For BP (zinc blende), I look for the biaxial strain in the (001) plane at which the mean nearest-neighbour distance comes to 1.9858 Å, within 0.0010 Å, using PW91 in GPAW. I can run the calculations at 0, +0.8, +1.6 and +2.4 % and at no other settings.

The first result, at 0 %, is 1.9693 Å. So far the value comes out too low. I choose +0.8 % next because stretching a crystal usually moves its atoms apart, and it gives 1.9776 Å.

The linear estimate from the last two runs puts the target at about +1.59 %. At +1.6 %, the closest setting I can use, the value is 1.9859 Å. This lies within the tolerance, so I stop the search.

For reference, this table collects every run from the text above, in the order in which I ran them.

\begin{tabular}{lr}
\hline
strain (\%) & mean nearest-neighbour distance (Å) \\
\hline
0 & 1.9693 \\
0.8 & 1.9776 \\
1.6 & 1.9859 \\
\hline
\end{tabular}